The goal is a minimum direct gap of 2.298 eV, within 0.100 eV. We test 17 crystals that contain zinc one by one, using revTPSS in VASP 6.6.1. Structural relaxation was done separately, with r2SCAN.

We already know the mean atomic mass of all candidates. The table shows it.

| candidate | mean atomic mass (u) |
|---|---|
| ZnSnO2 (Pmmn) | 54 |
| Mg3ZnO4 (Cmmm) | 25 |
| Mg5ZnO6 (P4/mmm) | 24 |
| Zn2CdTe2Se (Cm) | 96 |
| ZnS (zinc blende) | 49 |
| MgZn3O4 (R3m) | 36 |
| Na4ZnAsP (R3m) | 38 |
| Ca3ZnO4 (Cmmm) | 31 |
| Sc3Zn2AlO8 (R-3m) | 30 |
| Zn2AlGa3O8 (R-3m) | 35 |
| MgZn3Cd4O8 (Pm) | 50 |
| Mg3Zn5S8 (Pm) | 41 |
| Zn2SiSnAs4 (I-4) | 72 |
| Zn2Cd4Se3S3 (P3m1) | 76 |
| MgZn5O6 (C222) | 37 |
| Zn5Se2S3 (I-4m2) | 58 |
| MgZn2CdO4 (Amm2) | 41 |

The choice follows a trend from earlier results for crystals that contain zinc: where the mean atomic mass is higher, the minimum direct gap is mostly smaller.

The search begins with MgZn3Cd4O8, which gives 0.245 eV. Below the target, the search moves to a lower mean atomic mass and takes Mg3ZnO4 (25 u). This gives 3.501 eV. A straight line gives about 34 u for the mean atomic mass. Among the remaining crystals, Zn2AlGa3O8 (35 u) is nearest. The result is 3.001 eV. By a straight line through the last two points, the target lies near a mean atomic mass of 49 u. We take ZnS, with 49 u, and obtain 2.284 eV. It meets the target within the tolerance. The search ends after four runs.